At which strain along [100] under uniaxial stress does the band gap of ScNbO4 (Cmmm) reach 2.55 eV, within 0.01 eV? Calculations with LAK in VASP answer this. All crystal structures had first been relaxed with PBE, and the calculations start from these. We are restricted to runs at -0.75, 0, +0.75 and +1.5 %.

The first run, at 0 %, gives 2.59 eV.

The value is above the target. With only one run, the direction is not yet known, so we try +1.5 % as well and obtain 2.52 eV.

The linear estimate from the last two runs is about +0.86 %. The closest setting we can use is +0.75 %, and there the result is 2.55 eV.

This is within the tolerance of the target, so the search ends here.